For PbTe (rock salt), the band gap should reach 0.544 eV, within 0.005 eV. The task is to find the strain along [001] under uniaxial stress at which this happens. Each run is a PBEsol calculation in FLEUR MaX-R8.1. The calculations can only be done at -2.4, -1.2, 0, +1.2 and +2.4 %.

At 0 %, the first run gives 0.634 eV. The first result is too high. It is not yet clear which way to go. To find out, a run at -1.2 % follows. It gives 0.600 eV. The last two runs define a straight line. This line reaches the target at roughly -3.2 %. The run at the nearest setting, -2.4 %, gives 0.546 eV. The result matches 0.544 eV within the tolerance. So the search stops after three runs.

The next table summarizes the runs. Each row is one run, in the order it was made.

| strain (%) | band gap (eV) |
|---|---|
| 0 | 0.634 |
| -1.2 | 0.600 |
| -2.4 | 0.546 |